## Searching films that contain boron for a given work function

Which of 11 films that contain boron has a work function of 5.241 eV, within 0.080 eV? I calculate the work function with LDA in CP2K 2026.2, one candidate at a time. Before starting, I list the mean nearest-neighbour distance of the candidates, which earlier calculations have already provided.

\begin{tabular}{lrrr}
\hline
candidate & crystal structure & film & mean nearest-neighbour distance (Å) \\
\hline
AlBSb2(11-20) & R3m & 6.1 Å & 2.2283 \\
Ga2BSb2As(100) & Imm2 & 5.9 Å & 2.2613 \\
Ni2B(100) & I4/mcm & 9.8 Å & 2.0079 \\
LaB6(110) & Pm-3m & 5.8 Å & 1.8548 \\
CaGeBP(100) & P4/nmm & 10.0 Å & 2.1753 \\
BP(110) & zinc blende & 4.8 Å & 1.9087 \\
ZrB12(001) & Fm-3m & 3.7 Å & 1.7317 \\
NiB(001) & Cmcm & 7.4 Å & 1.9023 \\
Mn3BP2(100) & – & 8 Å, B at the surface & 2.1337 \\
CoB(001) & Pnma & 7.8 Å & 1.8876 \\
Al3B2N5(001) & – & 10 Å, B at the surface & 1.7568 \\
\hline
\end{tabular}

I choose the candidates using a trend from earlier results: among films that contain boron, the work function is mostly smaller where the mean nearest-neighbour distance is larger.

Starting with Ga2BSb2As(100), I find 4.873 eV. I need a higher value, so I go to a crystal with a smaller mean nearest-neighbour distance. For AlBSb2(11-20), with 2.2283 Å, I get 4.187 eV. The rule of thumb fails for AlBSb2(11-20), whose result moved away from the target. Clearly mean nearest-neighbour distance does not decide everything. I continue. I need a higher value, so I go to a crystal with a smaller mean nearest-neighbour distance. For Ni2B(100), with 2.0079 Å, I get 4.549 eV. Since the value is too low, I move to CoB(001), whose mean nearest-neighbour distance is smaller at 1.8876 Å. The result is 5.294 eV. So this crystal is the one I wanted, and I stop here.